**A search over the biaxial strain in the (100) plane for a given volume per atom of TiTaSi4 (P2/c)**

Task: find the biaxial strain in the (100) plane that gave TiTaSi4 (P2/c) a volume per atom of 14.312 Å³, to within 0.030 Å³. The calculations were done with HSE06 in the unnamed code. The available settings were -1.5, -0.75, 0, +0.75 and +1.5 %, and no calculations were made between or beyond them.

At 0 %, the first calculation gave 14.130 Å³.

The result so far was too low. Since stretching a crystal usually gives it more volume, the next run used +1.5 %, which gave 14.456 Å³.

A straight line through the last two runs reached the target at about +0.84 %. The nearest available setting was +0.75 %, which gave 14.292 Å³.

The result was close enough to 14.312 Å³, within the tolerance, and the search stopped here.

The following table summarises the runs in the order in which they were done.

| strain (%) | volume per atom (Å³) |
|---|---|
| 0 | 14.130 |
| 1.5 | 14.456 |
| 0.75 | 14.292 |